**Screening single layers that contain bromine by electron affinity**

We have 12 single layers that contain bromine and want the one whose electron affinity is 4.789 eV, give or take 0.100 eV. Using PBE in VASP, we compute the electron affinity candidate by candidate. For reference, these are the band gaps of the candidates from earlier calculations.

\begin{tabular}{lr}
\hline
candidate & band gap (eV) \\
\hline
Cd2SnBr6 & 2.6 \\
PbBrCl & 2.9 \\
InBr & 2.4 \\
LaGdBr6 & 2.4 \\
H3BrO & 5.2 \\
Pb3BrCl5 & 3.0 \\
GdLuBr6 & 2.3 \\
GaAuBr4 & 0.7 \\
ZnCdBr4 & 3.3 \\
Hg2SnBr6 & 1.6 \\
Zn2SnBr6 & 2.8 \\
ZnSnBr6 & 2.0 \\
\hline
\end{tabular}

Earlier results give a guide for single layers that contain bromine: when the band gap is larger, the electron affinity is mostly smaller.

Our first calculation, for ZnCdBr4, gives 3.898 eV.

Since the result is below the target, we pick InBr, with a smaller band gap of 2.4 eV. Result: 2.637 eV.

The rule of thumb fails for InBr, whose result moves away from the target. The band gap is not everything, so the search goes on. Since the result is below the target, we pick GaAuBr4, with a smaller band gap of 0.7 eV. Result: 4.785 eV.

Close enough to 4.789 eV. This crystal is the one we were after.